The question is what biaxial strain in the (001) plane brings the mean nearest-neighbour distance of HfO2 (Pbca) to 2.0763 Å, give or take 0.0008 Å. It is settled by PBEsol calculations in VASP. No setting other than -1.6, -0.8, 0, +0.8 and +1.6 % can be run.

A first run is made at 0 %. It gives 2.0820 Å. The value so far is too high. Since stretching a crystal usually moves its atoms apart, the next setting is -0.8 %, on the side this points to. It gives 2.0766 Å. That is within the tolerance, so the search ends here.